Using PBEsol in SIESTA, I searched for the strain along [010] under uniaxial stress at which ZrHfO4 (Pmmn) has a density of 8.333 g/cm³, with a tolerance of 0.004 g/cm³. Because the available runs cover just 0, +1, +2 and +3 %, the question can only be answered to the resolution of these settings.

Starting at +1 % gives a value of 8.361 g/cm³. It is known that stretching a crystal usually lowers its density. As the result up to this point was too high, this pointed towards +2 %, which gave 8.335 g/cm³. Since this is within the tolerance, the search stopped at this point, having taken two runs.